Screening crystals of three elements by their band gap

We have 10 crystals of three elements. We want one with a band gap of 1.2 eV, give or take 0.1 eV. Each candidate is calculated separately with LDA in GPAW. The structures used here were not relaxed with the same method. They were relaxed beforehand with PBEsol.

The mean atomic mass does not need to be calculated. The table below gives it for every candidate.

| candidate | structure | mean atomic mass (u) |
|---|---|---|
| KCrSe2 | R3m | 62.26 |
| Ga4SbAs3 | P-43m | 78.18 |
| Be4TeO7 | F-43m | 22.97 |
| NaGaO2 | Pna2_1 | 31.18 |
| Li2PdH4 | I4/mmm | 17.76 |
| LaCrGe3 | P6_3/mmc | 81.76 |
| Hg2TeSe | P2 | 151.94 |
| HfTi3O8 | P2/m | 37.51 |
| MgZnO2 | R3m | 30.42 |
| InCoAu | P6_3/mmc | 123.57 |

Here is a useful pattern from earlier results. Among crystals of three elements, the band gap is mostly smaller when the mean atomic mass is higher. This guides the search. First we calculate NaGaO2. The result is 2.9 eV. The value lies above the target. The next candidate should have a higher mean atomic mass. InCoAu has 123.57 u, and it gives 0.0 eV. A straight line through the last two results puts the target at a mean atomic mass of about 85.34 u. Of the remaining candidates, LaCrGe3 comes nearest (81.76 u), and it gives 0.0 eV. The result is below what we want. We turn to HfTi3O8, which has a lower mean atomic mass of 37.51 u. Its calculation gives 2.0 eV. A linear estimate from the last two results places the target near a mean atomic mass of 55.21 u. The closest remaining candidate is KCrSe2, at 62.26 u, giving 0.7 eV. After five runs, the search has not found the crystal it was looking for. The search rule and the results so far both point to a mean atomic mass between 37.51 u and 62.26 u. We checked the remaining candidates against this range. None of them falls inside it. For comparison, the closest result was 0.7 eV, for KCrSe2.